The goal is a band gap of 0.97 eV for Al2GaAs3 (I-4m2), within 0.02 eV, by adjusting the biaxial strain in the (001) plane. The runs below were done with PBE in VASP. Only the following settings can be run: -2, -1, 0, +1 and +2 %.

The first run, at 0 %, gives 1.10 eV. That is too high, and from one run alone it is not clear which way to go, so a second run is made at +2 %. It gives 0.82 eV.

A straight line through the last two runs reaches the target at about +0.9 %. The nearest available setting is +1 %, which gives 0.96 eV. That is within tolerance of the target, so the search stops here.

Below is a summary of the runs discussed so far, listed in the order they were done.

\begin{tabular}{lr}
\hline
strain (\%) & band gap (eV) \\
\hline
0 & 1.10 \\
2 & 0.82 \\
1 & 0.96 \\
\hline
\end{tabular}